The goal is to find the pressure at which the density of states near the Fermi level of ReMoSe3S (P3m1) comes to 0.475 states/eV per atom, give or take 0.005 states/eV per atom. The tool for this is LDA, run in Quantum ESPRESSO. These calculations start from structures relaxed with PBE+D3(BJ). The calculations could be run only at 0, 1, 2 and 4 GPa.

The first run, at 0 GPa, gives 0.581 states/eV per atom. The first result, from an end of the range, was too high. All remaining settings lie on one side of it. The next choice is 2 GPa. That run returns 0.518 states/eV per atom.

By a linear estimate, the target lies near 3.4 GPa. The next run uses the closest setting, 4 GPa. It returns 0.473 states/eV per atom. The value falls within the tolerance. With three runs, the search is complete.